I want the biaxial strain in the (110) plane at which the band gap of Si3Ge (P-4m2) reaches 0.452 eV, within 0.020 eV. I calculate it with r2SCAN in GPAW 26.7.0. I have no settings other than 0, +1.2, +2.4 and +3.6 % to work with.

First run, at +3.6 %: 0.148 eV. I started at one end of the available settings and the value was too low. Every remaining setting lies on one side. With +2.4 % the value is 0.329 eV. The last two points, joined by a straight line, put the target near +1.6 %. Closest available: +1.2 %. It gives 0.455 eV. That meets the target of 0.452 eV, and I end the search.